The question addressed here is which of 11 crystals that contain aluminium reaches a formation energy of -2.753 eV/atom, with a tolerance of 0.030 eV/atom. It is answered by calculating the formation energy with r2SCAN in VASP 6.6.1, candidate by candidate. The following table lists the mean nearest-neighbour distance of the candidates, taken from previous calculations.

```
candidate     structure  mean nearest-neighbour distance (Å)
Al5In3Sb8          P3m1                                 2.71
Al2InBiP2            Cm                                 2.46
Ti2AlMoC2        P6_3mc                                 2.22
Ti2AlCu            P3m1                                 2.67
AlGa3InSbAs4         Cm                                 2.49
TiAlPt4           F-43m                                 2.75
Al5Ga3Sb2As6         Cm                                 2.48
MnAlCu2         Heusler                                 2.56
Al8CoNi3          Pm-3m                                 2.42
LaAl2BiO6         P-3m1                                 1.96
Al3In5P8           C2/m                                 2.57
```

Among crystals that contain aluminium, earlier results indicate that a larger mean nearest-neighbour distance mostly goes with a higher formation energy. The choice of candidates follows this trend.

The first candidate is TiAlPt4, whose formation energy comes out as -0.398 eV/atom.

That is too high, so the next candidate has a smaller mean nearest-neighbour distance: Ti2AlMoC2, at 2.22 Å. It gives -0.752 eV/atom.

Too high, so LaAl2BiO6 is tried next, with a smaller mean nearest-neighbour distance of 1.96 Å. Its result is -2.740 eV/atom.

This crystal therefore meets the target of -2.753 eV/atom within the tolerance and is the one sought.